Calculations with PBEsol in Quantum ESPRESSO 7.5 were used to find which of 15 films that contain molybdenum has a density of states near the Fermi level of 0.319 states/eV per atom, within 0.030 states/eV per atom. We calculated one candidate at a time.

The mean nearest-neighbour distance of each candidate is known from earlier calculations and is listed below.

```
candidate        crystal structure                    film  mean nearest-neighbour distance (Å)
Mo2SiC(100)                 Pmn2_1                   6.0 Å                                2.087
W2Mo3(100)                    C2/m                  12.8 Å                                2.613
TaMo(100)                     Cmmm                  11.2 Å                                2.677
WMoSi4(100)                   C2/m                   3.9 Å                                2.490
Hf2TiMoC4(010)                C2/m                   7.9 Å                                2.096
NbW2Mo(010)                   Cmm2                   9.0 Å                                2.692
NbMo5(010)                    Cmmm                   6.7 Å                                2.668
Ti2Mo3(100)                   C2/m                   6.3 Å                                2.557
Mo3PC2(10-10)                    –   8 Å, P at the surface                                2.170
Nb2Mo3(110)                 I4/mmm                   9.0 Å                                2.655
TiCuMo2(010)                     –  9 Å, Cu at the surface                                2.544
Nb3Mo2N5(11-20)                  –  7 Å, Mo at the surface                                2.114
NbMoAs2(10-10)               P-3m1                   8.6 Å                                2.489
MoP2(010)                   Cmc2_1                  11.1 Å                                2.264
MoC(11-20)                 WC type                   8.7 Å                                2.113
```

In earlier results for films that contain molybdenum, crystals whose mean nearest-neighbour distance is larger mostly have a higher density of states near the Fermi level. We rely on this trend when selecting candidates.

For the first candidate, WMoSi4(100), the density of states near the Fermi level came out as 1.127 states/eV per atom.

The value was too high. The next candidate, Hf2TiMoC4(010), has a smaller mean nearest-neighbour distance of 2.096 Å, and it gave 0.331 states/eV per atom.

The search ended with Hf2TiMoC4(010), which gave 0.331 states/eV per atom and met the target of 0.319 states/eV per atom.